Which pressure gives Mn3SnN (R-3m) a density of states near the Fermi level of 0.891 states/eV per atom, within 0.020 states/eV per atom? Calculations with LDA in SIESTA settle this. The crystal structures used here are relaxed beforehand with PBE. The workflow accepts only 0, 4, 8, 12 and 16 GPa as settings, so the answer has to come from this list.

At 0 GPa, the first calculation yields 0.847 states/eV per atom.

We begin at the edge of the range and get a value that is too low. This leaves one direction open, so we continue with 8 GPa and obtain 0.933 states/eV per atom.

The linear estimate from the last two runs points to about 4.1 GPa, so we run the nearest setting, 4 GPa, and get 0.930 states/eV per atom.

The search ends without a match. The neighbouring settings 0 GPa and 4 GPa bracket 0.891 states/eV per atom, yet both results miss the tolerance. 4 GPa comes closest at 0.930 states/eV per atom, and linear interpolation between the two puts the target at about 2.1 GPa.

Here are all of these runs in one table, in the order we ran them.

| pressure (GPa) | DOS within 0.4 eV of the Fermi level (states/eV per atom) |
|---|---|
| 0 | 0.847 |
| 8 | 0.933 |
| 4 | 0.930 |